At what pressure does GaCuCl4 (Cmmm) reach a band gap of 1.622 eV, within 0.020 eV? I addressed this with a series of HSE06 calculations in VASP 6.6.1. The crystal structures were relaxed beforehand with PBEsol. Calculations can be carried out only at the following settings: 0, 2, 4, 6 and 8 GPa.

The first run, at 0 GPa, gave 1.531 eV. My first run, at an end of the range of settings, fell short of the target. With every remaining setting on one side of it, I continued with 2 GPa and obtained 1.623 eV. This lies within the tolerance around the target of 1.622 eV, so I ended the search after two runs. Interpolating between the runs, exactly 1.622 eV would be reached at about 1.98 GPa.